The question here is at which pressure the minimum optical phonon frequency of Al4Te2SeS (P3m1) reaches 28.68 cm⁻¹, within 0.50 cm⁻¹. Calculations with PBE+D3(BJ) in VASP are used to answer it. Calculations are available only at the following settings: 0, 0.5, 1 and 2 GPa.

We begin at 0 GPa and obtain 23.29 cm⁻¹.

The opening run was placed at the edge of the range of settings. Its result fell short of the target, which leaves only the settings on one side to explore. Moving to 0.5 GPa gives 26.11 cm⁻¹.

From a linear estimate based on the last two runs, the target should be reached near 0.96 GPa. The closest setting we can use is 1 GPa, and it yields 28.55 cm⁻¹.

The result lies within the tolerance of the target value, so no further runs are needed.

The table below lists every run described above, in the order in which it was carried out.

```
pressure (GPa),min. optical phonon at Γ (cm⁻¹)
0,23.29
0.5,26.11
1,28.55
```